## A search among crystals of space group P2_13 for a wanted value of formation energy

To find a formation energy of −1.21 eV/atom, within 0.04 eV/atom, among 10 crystals of space group P2_13, I ran PBE calculations in SIESTA 5.4.2 for one candidate after another. From earlier calculations, the mean nearest-neighbour distance is already available for all candidates:

```
candidate  mean nearest-neighbour distance (Å)
NiSi                                      2.37
FeSi                                      2.28
Hg3PIO4                                   1.98
AlPt                                      2.63
Hg3PClO4                                  1.95
BeAu                                      2.45
RuSi                                      2.40
Hg3PBrO4                                  1.96
CoSi                                      2.32
OsSi                                      2.40
```

Earlier results for crystals of space group P2_13 show that those with a larger mean nearest-neighbour distance mostly also have a higher formation energy, and this is used to guide the choice of candidates.

1. The first candidate is NiSi, with a calculated formation energy of −0.42 eV/atom.
2. That is too high, so the next candidate should have a smaller mean nearest-neighbour distance: Hg3PClO4, at 1.95 Å. It gave −1.30 eV/atom.
3. Draw a straight line through the last two points. It reaches the target at a mean nearest-neighbour distance of roughly 1.99 Å. Hg3PIO4, at 1.98 Å, is the closest match left. It gives −1.20 eV/atom.

This is the crystal in question, and the search ends after three runs.